We searched for the biaxial strain in the (0001) plane that gave KZnSb (P-6m2) a maximum zone-centre phonon frequency without LO shift of 163.3 cm⁻¹, within 2.0 cm⁻¹. The calculations used PBEsol in VASP. The answer had to come from runs at 0, +1.5, +3 and +4.5 %. Those were the only settings allowed.

A first run at 0 % came out at 211.2 cm⁻¹. The first run sat at the edge of the available settings, and its value came out too high. That left one side to search. +3 % came next and gave 181.7 cm⁻¹. Fitting a straight line to the last two points gave about +4.9 %. At +4.5 %, the nearest available setting, the value was 162.2 cm⁻¹. That fell within the tolerance. No further run was needed.